Find the share of Si replaced by Ge for which the density of SiO2 (P6_3/mmc) equals 2.636 g/cm³, within 0.040 g/cm³. The calculations use PBE and run in GPAW. Calculations are available only at 0, 25, 50, 75 and 100 %.

We start at 75 %. The result is 2.501 g/cm³. This is too low. One run does not show which way to go. So a second run is made at 100 %. It gives 2.651 g/cm³. This value is close enough to the target of 2.636 g/cm³. The search stops here. If we interpolate between the runs, the value 2.636 g/cm³ lies at about 97.5 %.